**In-plane stress of WSe2 (P6_3/mmc) as a function of biaxial strain in the (0001) plane**

We look for the biaxial strain in the (0001) plane that brings the in-plane stress of WSe2 (P6_3/mmc) to -3.036 GPa (tolerance 0.600 GPa), calculating with GFN1-xTB in tblite. Only the settings -3, -1.5, +1.5 and +3 % are available for runs.

The search begins at +1.5 %, with a result of 2.894 GPa. The value so far is too high. Since more stretching needs more tensile stress, the next setting is -3 %, which gives -6.798 GPa. A straight line through the two latest runs hits the target near -1.3 %, so the next run is at -1.5 %. It gives -3.192 GPa. This is within the tolerance, so the search ends.